A search for a given maximum zone-centre phonon frequency without LO shift among crystals of three elements

We search 12 crystals of three elements for a maximum zone-centre phonon frequency without LO shift of 511.74 cm⁻¹, within 20.00 cm⁻¹, using SevenNet-0 calculations in SevenNet, one candidate after another. Below, the known mean atomic mass of each candidate is listed:

| candidate | mean atomic mass (u) |
|---|---|
| HfNb2N3 (Immm) | 67.7 |
| AlCu6Sn (Pmm2) | 65.9 |
| Sc3InO6 (R3) | 34.6 |
| TaSN (P2_1/c) | 75.7 |
| VFeNi6 (Cmmm) | 57.4 |
| CuPTe2 (P-4m2) | 87.4 |
| HfTiIr6 (Fm-3m) | 172.5 |
| CuSbF4 (R-3m) | 43.5 |
| Ni2PdPt (I4/mmm) | 104.7 |
| FeHgPt2 (P4/mmm) | 161.6 |
| TaW2Mo (P4mm) | 161.1 |
| Sc4AlN5 (Immm) | 27.7 |

To pick the next candidate, we use a trend seen in earlier results for crystals of three elements: a higher mean atomic mass mostly comes with a lower maximum zone-centre phonon frequency without LO shift.

We start with AlCu6Sn. Its maximum zone-centre phonon frequency without LO shift comes out as 270.90 cm⁻¹.

Since the result is too low, we pick a crystal with a lower mean atomic mass, namely Sc4AlN5 (27.7 u), and get 690.81 cm⁻¹.

Next, a linear estimate from the last two results gives a mean atomic mass of about 44.0 u, so CuSbF4 (43.5 u) is calculated. It gives 373.36 cm⁻¹.

Taking a straight line through the last two points, the target falls at a mean atomic mass of about 36.6 u. Nearest among the rest is Sc3InO6 at 34.6 u, giving 612.00 cm⁻¹.

No untried candidate has a mean atomic mass between 34.6 u and 43.5 u, which is where the results so far and the search rule place the wanted crystal. With that, the search is over after four runs. The nearest value came from Sc3InO6: 612.00 cm⁻¹.